At which pressure does the shortest interatomic distance of BeTe (zinc blende) come to 2.30 Å, within 0.02 Å? This is determined below with r2SCAN in the unnamed plane-wave code. The settings considered here are restricted to -2, -1, 0, 3, 7, 15, 30, 50, 75 and 100 GPa.

Starting at 0 GPa, the calculation gives 2.45 Å. It is known that pressure usually brings the atoms closer together. With the current value too high, the calculation was therefore repeated at 3 GPa, which yielded 2.41 Å. A linear estimate from the last two runs places the target near 11.3 GPa. The closest setting available is 15 GPa, and it yields 2.31 Å. With this value, the target of 2.30 Å is met within the tolerance, so the search was ended after three runs.

In the table below, the runs are reproduced in the order in which they were made.

\begin{tabular}{lr}
\hline
pressure (GPa) & shortest distance (Å) \\
\hline
0 & 2.45 \\
3 & 2.41 \\
15 & 2.31 \\
\hline
\end{tabular}